The task: find the biaxial strain in its plane at which Sn2TeSe (single layer) has a band gap of 0.37 eV, within 0.03 eV. We use PBEsol in GPAW 26.7.0 for each run. The structures used here come from an earlier relaxation with HSE06. Only a fixed set of settings can be run: -2.4, -1.2, 0, +1.2 and +2.4 %.

At 0 %, the first run gives 0.55 eV.

This is above the target. One point alone shows no direction, so we add a run at -1.2 %. It gives 0.38 eV.

This is close enough to the target of 0.37 eV, and we stop after two runs.